Screening crystals that contain strontium for a chosen effective hole mass

Which of these 13 crystals that contain strontium has an effective hole mass of 0.61 mₑ, within 0.07 mₑ? To answer that, the candidates were calculated one at a time with LDA in SIESTA 5.4.2. Before these calculations, the structures were relaxed with PBEsol, which is a different method from the one used for the values here.

Earlier calculations give the band gap for every candidate, listed here:

```
candidate              band gap (eV)
Ba2SrZr2Nb2O12 (R-3m)            2.0
BaSr2Zr2Nb2O12 (R3m)             2.0
Sr5As3H (P6_3/mcm)               0.5
SrHfTiPbO6 (Pmmm)                2.2
BaSr3Sn2O8 (Cm)                  2.7
BaSrSnO4 (Cmc2_1)                2.6
SrTiAl2O6 (P4/mmm)               0.4
Sr2ZrGeO6 (Amm2)                 2.1
SrHfAl2O6 (P4/mmm)               2.1
BaSrHf2O6 (Pmc2_1)               3.5
Sr2NbGaO6 (P4/mmm)               0.7
SrZrAl2O6 (P4/mmm)               1.7
Sr2HfTiO6 (I4/m)                 2.7
```

A helpful pattern from earlier work on crystals that contain strontium is that those with a larger band gap mostly have a larger effective hole mass. We can use that to decide which candidate to try.

I started with Sr2ZrGeO6, which gives 1.44 mₑ. The result is above the target. I therefore moved to a crystal with a smaller band gap, namely SrZrAl2O6 (1.7 eV), which gives 0.77 mₑ. This is more than the target, which points toward a smaller band gap. Sr2NbGaO6, with 0.7 eV, gives 1.29 mₑ. The rule of thumb did not hold for Sr2NbGaO6, whose value moved away from the target. The band gap is only part of the picture, and the search goes on. Next, because the value is too high, comes SrTiAl2O6, whose band gap of 0.4 eV is smaller. Its result is 0.62 mₑ. That is close enough to 0.61 mₑ, so the search stops with this crystal.